Runs with PBEsol in VASP are made on 14 crystals of two elements, one candidate at a time, to find one with a density of 5.8 g/cm³ to within 0.2 g/cm³.

For guidance, the known mean atomic mass of each candidate:

\begin{tabular}{lrr}
\hline
candidate & structure & mean atomic mass (u) \\
\hline
Zr3N4 & R-3m & 47.1 \\
AlRu & R-3m & 64.0 \\
RuSi2 & fluorite & 52.4 \\
FeSi & P6\_3/mmc & 42.0 \\
EuTe & rock salt & 139.8 \\
Mg3As2 & C2/m & 44.6 \\
V3Pt & Pm-3n & 87.0 \\
Ti3Sn & Cu3Au type & 65.6 \\
MgNb3 & Fm-3m & 75.8 \\
Hg2Ge & antifluorite & 157.9 \\
MgPb & C2/m & 115.8 \\
ZrSi & rock salt & 59.7 \\
PdSb2 & C2/c & 116.6 \\
NiSe & P4\_2/mmc & 68.8 \\
\hline
\end{tabular}

For crystals of two elements, earlier data show a higher density mostly accompanying a higher mean atomic mass. That trend informs which candidate comes next.

1. A first run on AlRu returns a density of 7.7 g/cm³.
2. Above target, hence a candidate with a lower mean atomic mass: FeSi, with 42.0 u, giving 4.7 g/cm³.
3. The last two results, joined by a straight line, point to a mean atomic mass of about 50.1 u. Running RuSi2 (52.4 u), the nearest remaining, gives 5.9 g/cm³.

That matches the target of 5.8 g/cm³. Search closed after three runs.